**Choice of biaxial strain in the (001) plane for a target mean nearest-neighbour distance of NaLaRu2O6 (Amm2)**

For NaLaRu2O6 (Amm2), the biaxial strain in the (001) plane giving a mean nearest-neighbour distance of 2.1058 Å (within 0.0008 Å) is determined by MACE-MPA-0 calculations in MACE. Only the settings 0, +1, +2 and +3 % are accessible to the calculations.

The first run, at 0 %, gives 2.0959 Å. The current value is too low, and stretching a crystal usually moves its atoms apart. The search therefore moves to +2 %, which yields 2.1061 Å. The result is within tolerance, which ends the search after two runs. An interpolation between runs gives about +1.94 % for exactly 2.1058 Å.